Finding the biaxial strain in the (0001) plane that gives Al4C3 (R-3m) its target density

This part of the work searches over biaxial strain in the (0001) plane for Al4C3 (R-3m) until its density matches 2.827 g/cm³ to within 0.020 g/cm³, using r2SCAN calculations in VASP. For now, the set of settings we can run is limited to -3, -1.5, 0, +1.5 and +3 %.

The first run, at 0 %, gives 2.989 g/cm³. So far the result is too high. Since stretching a crystal usually lowers its density, we moved to +1.5 % next, and that gave 2.913 g/cm³. Following a straight line through the last two runs, the target should be near +3.2 %. At +3 %, the nearest setting available, we get 2.840 g/cm³. We are now within the tolerance of the target, so no further runs are needed. In total the search took three runs.

The table below lists every run described above, in the order in which it was done.

<table>
<tr><th>strain (%)</th><th>density (g/cm³)</th></tr>
<tr><td>0</td><td>2.989</td></tr>
<tr><td>1.5</td><td>2.913</td></tr>
<tr><td>3</td><td>2.840</td></tr>
</table>